Here we search for the biaxial strain in the (0001) plane that gives MgBr2 (CdI2 type) a strain normal to the plane of 0.4 %, within 0.1 %. Each run is a calculation with LDA in CP2K. We can only run the calculations at the following settings: -1, -0.5, +0.5 and +1 %. Values in between are not available.

We start at +0.5 % and get -0.3 %. So far the value is too low. Here some physics helps: a crystal that is stretched in a plane usually gets thinner across it. Following that, we try -0.5 % and get 0.4 %. We have hit the target of 0.4 % closely enough, so no more runs are needed. In total the search took two runs.